Matching the minimum direct gap of PbTiO3 (P4mm) to a target by changing the biaxial strain in the (100) plane

Calculations with MS2 in GPAW 26.7.0 are used to find at which biaxial strain in the (100) plane the minimum direct gap of PbTiO3 (P4mm) comes to 2.50 eV, within 0.01 eV. All structures had first been relaxed using PBEsol. Calculations can be done at 0, +1.2, +2.4 and +3.6 % only.

We start at +3.6 %. The result is 2.73 eV. The search started at an end of the range. That result is too high. The remaining settings all lie on one side. We run +1.2 % next and obtain 2.59 eV. A straight line through the last two runs reaches the target at about -0.3 %. The nearest available setting is 0 %. It gives 2.50 eV. That is close enough to 2.50 eV. No further runs are needed.